The aim of this search is to find the pressure at which the mean nearest-neighbour distance of Sn2Se6C (C222) reaches 2.209 Å, within 0.002 Å. Each run is a PBEsol calculation in VASP. Runs are available only at the following settings: 0, 1.5, 3, 4.5 and 6 GPa.

The search starts at 0 GPa, where the result is 2.247 Å.

A result that is too high can be corrected with a known relation, namely that pressure usually brings the atoms closer together. Following it, the search continues at 3 GPa, which gives 2.220 Å.

A linear estimate from the last two results places the target near 4.2 GPa. The next run is therefore at 4.5 GPa, the closest setting available, and it gives 2.209 Å.

The run at 4.5 GPa gives 2.209 Å, which meets the target of 2.209 Å. The search took three runs.